# Target transverse strain of BaBrF (P4/nmm): scan over strain along [110] under uniaxial stress

The question was at which strain along [110] under uniaxial stress the transverse strain of BaBrF (P4/nmm) would come to 0.814 %, with a tolerance of 0.080 %. Calculations with PBEsol in VASP were used to answer it. Runs were limited to -2.4, -1.2, +1.2 and +2.4 %, and the answer was sought among these settings only.

At +2.4 %, the first calculation gave −0.737 %. The result was too low, and it is known that a crystal that is stretched in one direction usually shrinks across it. The search therefore moved to −1.2 %, which gave 0.390 %. A linear estimate from the last two runs put the target at about −2.6 %, so we ran at −2.4 %, the closest setting available. It gave 0.811 %. The value fell within the tolerance around the target of 0.814 %, which ended the search.